# Adjusting the strain along [100] under uniaxial stress to set the volume per atom of Mg2SiGeN4 (Pc)

For Mg2SiGeN4 (Pc), the question is which strain along [100] under uniaxial stress brings the volume per atom to 11.003 Å³, within 0.007 Å³. Runs with LDA in VASP 6.6.1 settle it. For this question the available settings are 0, +0.75, +1.5 and +2.25 %, and the answer must be drawn from among them.

We begin at +1.5 % and obtain 11.053 Å³.

It helps here to recall that stretching a crystal usually gives it more volume. The value obtained so far is too high, so the next run uses +0.75 %, on the side this indicates, and yields 11.006 Å³.

The target of 11.003 Å³ is thus met within the tolerance, and the search ends.